### Finding the biaxial strain in the (001) plane at which TiWO4 (I-4m2) reaches a target volume per atom

The volume per atom of TiWO4 (I-4m2) should come to 10.87 Å³, within 0.04 Å³. Calculations in the unnamed code with PBE show at which biaxial strain in the (001) plane this happens. Runs are possible only at -2, -1, 0, +1 and +2 %.

At -1 %, the first result is 11.03 Å³. With the value too high, the search turns to -2 %, because stretching a crystal usually gives it more volume. The run gives 10.85 Å³. The value falls within the tolerance. No further run is needed.